Tuning the density of Mn2MoGeO7 (Cm) by varying the biaxial strain in the (001) plane

The aim of this part was to find the biaxial strain in the (001) plane at which the density of Mn2MoGeO7 (Cm) reached 4.68 g/cm³, within 0.01 g/cm³. To answer this, calculations were run with PBEsol in VASP 6.6.1. Calculations could be done only for the settings -3, -2, -1 and 0 %, and no values between or beyond these were available.

A first run was made at 0 %. It gave 4.59 g/cm³.

At this point the value was too low. From physics, stretching a crystal usually lowers its density. Following this, -1 % was run next and gave 4.64 g/cm³.

From a straight line through the two most recent runs, the target lay at about -1.8 %. The next run was made at -2 %, the nearest available setting, and gave 4.68 g/cm³.

The run at -2 % gave 4.68 g/cm³, which met the target of 4.68 g/cm³. In total, three runs were needed.